## Which of the crystals that contain silver has the wanted formation energy

The aim is to identify, among 14 crystals that contain silver, a crystal with a formation energy of -0.412 eV/atom within 0.060 eV/atom, calculating the formation energy of one candidate after another with PBEsol in Quantum ESPRESSO.

For each candidate, the table gives the mean atomic mass, which is known in advance.

```json
[
  {"candidate": "Zn2GaAgO4 (P2/m)", "mean atomic mass (u)": 46.5},
  {"candidate": "MgCd3Ag4 (Im-3m)", "mean atomic mass (u)": 99.1},
  {"candidate": "AgBiTeO (P4/nmm)", "mean atomic mass (u)": 115.1},
  {"candidate": "AgMo (Cmmm)", "mean atomic mass (u)": 101.9},
  {"candidate": "LiZn2Ag (Heusler)", "mean atomic mass (u)": 61.4},
  {"candidate": "AgAuPdSn (Pmn2_1)", "mean atomic mass (u)": 132.5},
  {"candidate": "Al3Ni2Ag (P4/mmm)", "mean atomic mass (u)": 51.0},
  {"candidate": "TiAg4Se2S2 (P-42_1m)", "mean atomic mass (u)": 77.9},
  {"candidate": "FeAgF4 (Cmmm)", "mean atomic mass (u)": 40.0},
  {"candidate": "MnInAgPd (F-43m)", "mean atomic mass (u)": 96.0},
  {"candidate": "AgAu3 (Cu3Au type)", "mean atomic mass (u)": 174.7},
  {"candidate": "Na2Cu3AgCl6 (P31m)", "mean atomic mass (u)": 46.4},
  {"candidate": "Ni3Ag (Cmmm)", "mean atomic mass (u)": 71.0},
  {"candidate": "Sc4Cu3Ag (Im-3m)", "mean atomic mass (u)": 59.8}
]
```

Earlier results for crystals that contain silver point to a tendency for the formation energy to be higher when the mean atomic mass is higher, and the search makes use of this. Starting with LiZn2Ag, the calculation gives -0.176 eV/atom. That is too high, so a crystal with a lower mean atomic mass is chosen next: Na2Cu3AgCl6, whose mean atomic mass is 46.4 u. It gives -0.829 eV/atom. Following a straight line through the last two results, the target should lie at a mean atomic mass of about 56.0 u. The nearest candidate still available is Sc4Cu3Ag, with 59.8 u, and it gives -0.264 eV/atom. By a linear estimate from the last two results, the target corresponds to a mean atomic mass near 56.3 u. The closest remaining candidate is Al3Ni2Ag (51.0 u), which yields -0.469 eV/atom. This meets the target of -0.412 eV/atom within the tolerance, so this crystal is the match, after four runs.